Finding the pressure that gives Zn5CdS6 (P3m1) the wanted lattice parameter a

At which pressure does Zn5CdS6 (P3m1) have a lattice parameter a of 3.8298 Å? We accept a deviation of 0.0010 Å. The calculations use PBEsol in GPAW 26.7.0. The available settings are 0, 0.5, 1 and 1.5 GPa. No other values can be used.

The search starts at 1 GPa, with a result of 3.8131 Å. So far the result is too low. We use a known fact here: pressure usually shortens the lattice parameters. This points to 0 GPa, which gives 3.8304 Å. This is close enough to 3.8298 Å. We stop after two runs. Between the runs, interpolation gives exactly 3.8298 Å at about 0.035 GPa.